Here I look among 13 crystals of space group C2/m for one with a Debye temperature of 346 K within 20 K, calculating each candidate in turn with MACE-MPA-0 in MACE. The table lists the mean atomic mass, which I already have for all candidates.

```
candidate   mean atomic mass (u)
CaHfRu4Ge4                    91
Ba2RuPbO6                     68
CdPb3Se4                     131
Sc2InCu3O6                    41
LaY5Nb2O14                    45
ZnTl2SiS4                     79
CaZnO2                        34
WMo3                         118
Hf4Al6CuAu                    95
Ti2NbAl9                      36
Mg6ZnCdO8                     28
Fe3Pt2                       112
Pt4SiGe                      147
```

In earlier results for crystals of space group C2/m, the Debye temperature is mostly lower when the mean atomic mass is higher. This tells me which candidate to try. My first choice is LaY5Nb2O14, which gives 495 K. The result is above the target. Next I try ZnTl2SiS4, whose mean atomic mass is higher (79 u), and obtain 181 K. A linear estimate from the last two results gives a mean atomic mass of about 61 u. The closest remaining candidate is Ba2RuPbO6 (68 u), which yields 337 K. The result is within the tolerance, so this is the crystal I wanted.